Finding a crystal with the wanted surface energy among films with (110) faces

I was looking for one among 16 films with (110) faces with a surface energy of 0.427 J/m², to within 0.060 J/m². Each candidate was calculated in turn in UPET using PET-OMat-S+D3(BJ). The mean nearest-neighbour distance of each candidate was already known from earlier calculations:

```
candidate      crystal structure    film  mean nearest-neighbour distance (Å)
InAs(110)            zinc blende  10.8 Å                               2.6428
RbCl(110)              CsCl type  16.5 Å                               3.3935
GaAlAs2(110)               I-42d  10.0 Å                               2.4465
GaSb(110)            zinc blende   8.6 Å                               2.6578
Si2N2O(110)               Cmc2_1  18.9 Å                               1.6643
HgSe(110)            zinc blende   6.7 Å                               2.6429
CsTlICl(110)                P4mm   6.8 Å                               3.1317
SiO2(110)                    I-4   6.2 Å                               1.5886
VCrO4(110)                  Cmcm   4.6 Å                               1.8217
RbBr(110)              CsCl type   8.6 Å                               3.5474
AlCuTe2(110)               I-42d   8.5 Å                               2.5503
In2Ge2O7(110)               C2/m   5.3 Å                               1.8377
GaAs(110)            zinc blende  10.2 Å                               2.4538
CdSiBi2(110)               I-42d   6.9 Å                               2.7358
NaF(110)               rock salt  11.3 Å                               2.2789
InAgS2(110)                I-42d   4.1 Å                               2.4375
```

In earlier results for films with (110) faces, the surface energy was mostly lower when the mean nearest-neighbour distance was larger, which I used to pick the next candidate. I started with GaAlAs2(110), which gave 0.893 J/m². That was too high, so I took a crystal with a larger mean nearest-neighbour distance next: CsTlICl(110), with a mean nearest-neighbour distance of 3.1317 Å. It gave 0.135 J/m². A linear estimate from the previous two results put the target at a mean nearest-neighbour distance near 2.8677 Å. Next was CdSiBi2(110), whose mean nearest-neighbour distance of 2.7358 Å was the closest left, and it came out at 0.413 J/m². That matched the target of 0.427 J/m² within the tolerance, which made this crystal the answer.